### Target lattice parameter c of CdSiSbN (P3m1): scan in pressure

Calculations with Quantum ESPRESSO 7.5 at the PBE+D3(BJ) level are used to find the pressure at which CdSiSbN (P3m1) has a lattice parameter c of 6.4692 Å ± 0.0020 Å. The permitted settings are 0, 0.5, 1 and 1.5 GPa. No other values can be requested.

Starting value: 6.4838 Å at 0 GPa.

The current value is too high. Since pressure usually shortens the lattice parameters, the next setting is 1 GPa, which gives 6.4566 Å.

A straight line through the last two runs reaches the target at about 0.54 GPa. The nearest available setting is 0.5 GPa, which gives 6.4700 Å.

This value meets the target within the tolerance, and the search is finished after three runs.